### Search for the pressure that gives NbSbO4 (Cmmm) a target lattice parameter b

At which pressure does NbSbO4 (Cmmm) have a lattice parameter b of 6.923 Å? A deviation of up to 0.010 Å is accepted. The search uses r2SCAN calculations run in the unnamed code. The set of accessible settings is limited to 0, 4, 8 and 12 GPa.

The search starts at 0 GPa. The result is 7.153 Å. The last result was too high. It follows from physics that pressure usually shortens the lattice parameters. The search accordingly proceeds to 4 GPa. The run gives 7.065 Å. A linear estimate from the last two runs gives about 10.5 GPa. The closest setting available is 12 GPa. The run there gives 6.922 Å. This value is within the tolerance around the target of 6.923 Å. The search is complete after three runs.

The table below lists all runs described above, in the order in which they were made.

| pressure (GPa) | b (Å) |
|---|---|
| 0 | 7.153 |
| 4 | 7.065 |
| 12 | 6.922 |